Which of the crystals that contain phosphorus has the wanted band gap

The search covers 9 crystals that contain phosphorus, looking for a band gap of 2.372 eV give or take 0.040 eV. Each candidate is calculated in turn, with MS2 in GPAW. Geometries come from an earlier relaxation with LDA.

The table lists the mean atomic mass of each candidate, which is already known.

```
candidate,structure,mean atomic mass (u)
AlB3P4,P-43m,22.9
Ga3AsP2,I-4m2,57.7
GaInB2Sb2P2,P3m1,64.0
GaInAsP,P3m1,72.6
Ga3AsP2,P3m1,57.7
Al3AsP2,I-4m2,36.3
In3AsP2,I-4m2,80.2
GaBSbP,P3m1,58.3
AlP,wurtzite,29.0
```

Earlier results for crystals that contain phosphorus show that those with a higher mean atomic mass mostly have a smaller band gap. This guides the choice here, though the rule is drawn from crystals that contain phosphorus only.

Ga3AsP2 (P3m1) is calculated first and gives 1.565 eV.

That is too low, so next comes a crystal with a lower mean atomic mass: AlP, at 29.0 u. It gives 2.370 eV.

Having found the crystal that meets the target, the search stops after two runs.